Target: a volume per atom of 14.30 Å³, within 0.50 Å³. Candidates: 10 crystals that contain sulfur. Method: PBE+U in VASP, one candidate per run.

The table below gives the mean atomic mass for each candidate.

| candidate | structure | mean atomic mass (u) |
|---|---|---|
| Na6ZnS4 | P6_3mc | 30 |
| CoS2O5 | C2/c | 25 |
| Ba2CoSO6 | C2 | 46 |
| Gd3MnGaS7 | P6_3 | 68 |
| Fe2SO4 | P2_1/c | 30 |
| RbGdSiS4 | P2_1 | 57 |
| PrEuCuS3 | Pnma | 75 |
| LiGd3GeS7 | P6_3 | 65 |
| CdS | zinc blende | 72 |
| GdSClO4 | P2_1/c | 41 |

Earlier results show that volumes per atom of crystals that contain sulfur mostly rise with their mean atomic masses. The choice of candidates follows this.

The search starts with GdSClO4, which gives 15.19 Å³. Too high. Moving to a lower mean atomic mass, the next run is Fe2SO4 (mean atomic mass 30 u), with a result of 13.96 Å³. The result matches the target, which identifies this crystal as the one sought and ends the search.